Which of 13 crystals of space group R-3m has a mean nearest-neighbour distance of 1.6884 Å, within 0.0600 Å? We calculate the mean nearest-neighbour distance with PBEsol in VASP 6.6.1, one candidate at a time.

The known mean atomic mass of all candidates appears in the following table.

```
candidate,mean atomic mass (u)
LiMoN2,32.7
TiTaO4,48.8
YOF,41.3
GaInSb2,107.0
La2CdAu4Ge,156.3
SnCO4,32.5
Li3AgH4F8,17.8
V3Sb2,79.3
MgSiAs2,50.6
TiZnH6,14.9
NaCrO2,26.7
Hg6As3P,145.9
CdSnSeS,85.5
```

The choice follows a trend from earlier results for crystals of space group R-3m: those with a higher mean atomic mass mostly have a larger mean nearest-neighbour distance.

A first calculation for MgSiAs2 yields 2.5983 Å.

Since the value is too high, we choose TiZnH6, with a lower mean atomic mass of 14.9 u. The calculation gives 1.6596 Å.

That matches the target of 1.6884 Å, and the search stops after two runs.